The task is to find a crystal with a longitudinal speed of sound of 6.92 km/s, within 0.09 km/s, among 9 crystals that contain antimony. Each candidate is calculated separately with PBE in VASP. The following table gives the known mean atomic mass of each candidate.

```
candidate           mean atomic mass (u)
Ga4SbAs2P (P-42m)                     73
Al2SbP (P3m1)                         52
Al2GaInSb4 (Pmm2)                     91
In4SbAsP2 (Amm2)                      90
B4Sb2AsP (P-42m)                      49
AlIn2SbAs2 (I-4m2)                    88
AlGaSbAs (P3m1)                       73
NaHgSb (P6_3/mmc)                    115
TaSbO5 (Pm)                           55
```

Among crystals that contain antimony, a higher mean atomic mass has in earlier results mostly gone together with a lower longitudinal speed of sound. The search draws on this tendency.

The first candidate is TaSbO5. Its longitudinal speed of sound comes out as 6.40 km/s. This is too low, so a crystal with a lower mean atomic mass comes next. It is B4Sb2AsP, with a mean atomic mass of 49 u, and it gives 6.98 km/s. This value is close enough to the target of 6.92 km/s. The search among the crystals ends here.